**Biaxial strain in the (0001) plane as a control on the density of LaSb5O12 (R-3m)**

The task is to find the biaxial strain in the (0001) plane at which LaSb5O12 (R-3m) has a density of 6.023 g/cm³, to within 0.020 g/cm³. The calculations use CHGNet 0.3.0+D3(BJ) in the chgnet package. The choice of settings is limited to -2.4, -1.2, 0, +1.2 and +2.4 %.

A first run at 0 % returns 6.188 g/cm³.
The value so far is too high. Since stretching a crystal usually lowers its density, the next run uses +2.4 %. It gives 6.012 g/cm³.
This falls within the tolerance. The search is complete after two runs.
Interpolated between the runs, 6.023 g/cm³ corresponds to about +2.25 %.